## Crystals of space group C2 and their formation energies: finding a match

Let's find which of 10 crystals of space group C2 reaches a formation energy of -1.060 eV/atom, within 0.090 eV/atom. The formation energy of each candidate comes from PBEsol in Quantum ESPRESSO 7.5, one at a time.

From earlier calculations, we already know the mean nearest-neighbour distance of each candidate:

```
candidate,mean nearest-neighbour distance (Å)
Sc2Cu2SeS3,2.336
Ti4Si7Ge,2.524
TiSi2O6,1.642
Al3BiO6,1.774
HfTiSi6O16,1.640
Ge2SnO6,1.776
K2GePbO4,2.073
Ga3In2As5,2.492
MgZn2CdSi2O8,1.748
SiGeO4,1.675
```

We can lean on what is known for crystals of space group C2. There, those with a larger mean nearest-neighbour distance have mostly shown a higher formation energy, and this guides the choice.

1. We start with Al3BiO6, and its formation energy comes out at -2.469 eV/atom.
2. The value is below the target, so we move to Sc2Cu2SeS3, with its larger mean nearest-neighbour distance of 2.336 Å. It gives -1.120 eV/atom.

This result falls within the tolerance, which makes this crystal the one being looked for.